Finding the biaxial strain in the (001) plane at which the volume per atom of SrF2 (fluorite) is 15.60 Å³, within 0.02 Å³, took several PBEsol calculations in Quantum ESPRESSO, which I describe below. The settings open to us are -2.4, -1.6, -0.8 and 0 %, and no other values can be run.

To begin with I tried 0 %, which gave 15.90 Å³.

The value so far was too high, and since stretching a crystal usually gives it more volume, the next setting had to lie on the side that corrects this. I chose -0.8 %, which gave 15.74 Å³.

A linear estimate from the last two runs gives roughly -1.50 %, and since -1.6 % is the nearest available setting, I ran that and obtained 15.59 Å³.

Since this lies within the tolerance, the search was complete after three runs.